Reaching a set effective electron mass in BaCaTi2O6 (Imm2) by changing the biaxial strain in the (001) plane

Target: an effective electron mass of 1.468 mₑ for BaCaTi2O6 (Imm2), with a tolerance of 0.060 mₑ. We vary the biaxial strain in the (001) plane and calculate each case with PBEsol in Quantum ESPRESSO. Any run has to use one of -2, -1, 0, +1 and +2 %. Settings in between are not available.

At 0 % the result is 0.899 mₑ. That is too low. One run does not tell us which way to go, so we try +1 % next and get 1.453 mₑ. That lands within the tolerance around the target 1.468 mₑ, and we stop.